This brief searches 10 crystals that contain selenium for one whose volume per atom is 22.1 Å³, to within 0.6 Å³. Each candidate is calculated in turn with PBE, using VASP 6.6.1.

Already available for all candidates is the mean atomic mass, shown in the table.

| candidate | structure | mean atomic mass (u) |
|---|---|---|
| MgCu2SeS2 | P3m1 | 49.1 |
| Mn2TeSe | P-6m2 | 79.1 |
| Fe6TeSe5 | R32 | 71.5 |
| Hf2SiGeSe2 | P-4m2 | 102.6 |
| CdPb2Te2Se | I4mm | 143.5 |
| PbSe | wurtzite | 143.1 |
| Co3Se4 | Fd-3m | 70.4 |
| WSe3 | ReO3 type | 105.2 |
| CdW6SnSe6 | P-6 | 129.1 |
| GePbSe4 | Cmmm | 99.3 |

For crystals that contain selenium, earlier results suggest that the mean atomic mass and the volume per atom tend to rise together. Candidates with a higher mean atomic mass are therefore expected to have a larger volume per atom. The search begins with Fe6TeSe5. Its volume per atom is 17.7 Å³. The value falls short of the target, so the next choice is Hf2SiGeSe2, whose mean atomic mass is higher at 102.6 u. Its result is 18.7 Å³. The result lies below the target. The next candidate therefore has a higher mean atomic mass: CdW6SnSe6, at 129.1 u, which gives 21.7 Å³. With 21.7 Å³, CdW6SnSe6 meets the target, after three runs in all.